# Search for a target estimated Vickers hardness among crystals that contain indium

Which of 14 crystals that contain indium has an estimated Vickers hardness of 5.8 GPa, within 0.2 GPa? The estimated Vickers hardness is calculated with PET-OMAD-S in UPET 0.3.1, one candidate at a time. Earlier calculations give the bulk modulus for every candidate, as shown in the following table.

\begin{tabular}{lr}
\hline
candidate & bulk modulus (GPa) \\
\hline
Al3InN4 (Pm) & 177.0 \\
Al3Ga3InAs7 (Cm) & 62.9 \\
InB3As4 (P-43m) & 102.6 \\
Ga3In2As3N2 (Imm2) & 86.3 \\
AlIn3Sb2As2 (C2) & 49.7 \\
In3BSb4 (P-43m) & 51.6 \\
Al3Ga2In2As7 (I-4m2) & 62.1 \\
Al2In3P4N (R3m) & 78.9 \\
In4PN3 (P-43m) & 107.2 \\
GaInAsN (R3m) & 73.5 \\
AlIn5N6 (P3m1) & 140.6 \\
AlIn2SbP2 (I-4m2) & 60.7 \\
AlIn2Sb2N (I-4m2) & 63.6 \\
AlGaIn2As4 (P3m1) & 58.9 \\
\hline
\end{tabular}

The choice is guided by earlier results for crystals that contain indium, in which a higher bulk modulus mostly coincides with a higher estimated Vickers hardness.

Starting with InB3As4, the result is 8.1 GPa. The value is too high, so we turn to GaInAsN, whose bulk modulus is lower at 73.5 GPa. Its result is 2.5 GPa. A linear estimate from the last two results places the target near a bulk modulus of 90.6 GPa. The closest remaining candidate is Ga3In2As3N2, at 86.3 GPa, with 6.0 GPa. This crystal meets the target of 5.8 GPa within the tolerance, and the search stops.